# Pressure as a control on the c-axis Drude plasma energy of Ag (hcp)

This search targets a c-axis Drude plasma energy of 9.406 eV, within 0.006 eV, for Ag (hcp). The variable is the pressure, and LDA calculations in SIESTA 5.4.2 supply each value. Runs are available at 0, 1.5, 3 and 4.5 GPa and at no other settings.

The search starts at 0 GPa, where the result is 9.331 eV. With the first run at the edge of the range and its value too low, every remaining candidate lies on one side. The search turns to 1.5 GPa and obtains 9.373 eV.

A straight line through the last two runs reaches the target at about 2.7 GPa. The nearest available setting is 3 GPa, and it gives 9.407 eV. At 3 GPa the calculation yields 9.407 eV, close enough to 9.406 eV, so three runs suffice.